Calculations with PBEsol, performed in VASP, are used to locate the biaxial strain in the (100) plane at which Sc3Al2N5 (C2/m) has an in-plane stress of -17.0 GPa, within 1.0 GPa. Calculations are available only at the following settings: -3, -1.5, +1.5 and +3 %.

At +1.5 %, the starting point, the calculation returns 6.9 GPa.

It is well established that more stretching needs more tensile stress. As the current result was too high, the setting -1.5 % was the sensible next choice, and it returned -7.8 GPa.

On a linear estimate from the last two runs, the target lies near -3.4 %. The nearest setting on offer is -3 %, with a result of -16.5 GPa.

The result falls within the tolerance, which concludes the search.